SiSnTe (P4/nmm) and the biaxial strain in the (001) plane needed for a target density

This search asks which biaxial strain in the (001) plane gives SiSnTe (P4/nmm) a density of 5.58 g/cm³, to within 0.01 g/cm³. Each step is a rev-vdW-DF2 calculation in CP2K. We can compute the crystal only at 0, +0.8, +1.6 and +2.4 %.

We start at +0.8 % and obtain 5.67 g/cm³. The current value is too high. It is known that stretching a crystal usually lowers its density, so the search shifts to +2.4 % and finds 5.58 g/cm³. This result lies close enough to the target of 5.58 g/cm³, and the search ends after two runs.